Here's a search for the strain along [010] under uniaxial stress at which TiO2 (C2/m) has a minimum direct gap of 2.84 eV (tolerance 0.01 eV). All runs are PBE, done in VASP. We can only run at 0, +1.2, +2.4 and +3.6 %, which means the closest match among those is the best we can report.

The first run, at 0 %, gives 2.90 eV.
That first value was too high, and because it came from the setting at the edge of the range, there's just one direction left to try. +1.2 % came next and gave 2.87 eV.
The linear estimate from the last two runs is about +2.4 %. I used the nearest available setting, +2.4 %, and got 2.84 eV.
+2.4 % does it, with 2.84 eV. The target of 2.84 eV was reached in three runs.